Which thickness of a film with (110) faces yields a work function of 4.480 eV (within 0.001 eV) for MnNi (CsCl type)? We answer with r2SCAN calculations in VASP. The structures come from a prior relaxation with PBE. Runs are possible at 4.1, 6.2, 8.3 and 10.3 Å, and at no other setting.

We start at 10.3 Å and obtain 4.551 eV. The run at the extreme setting returns a value above the target. This leaves settings on one side only, and the next candidate there is 8.3 Å. It yields 4.483 eV. Still short of the target, we step further to 6.2 Å, which returns 4.480 eV. This meets the target: at 6.2 Å, the value is 4.480 eV, close enough to 4.480 eV after three runs.

The table lists every run described above, in the order in which we make them.

```
thickness (Å),work function (eV)
10.3,4.551
8.3,4.483
6.2,4.480
```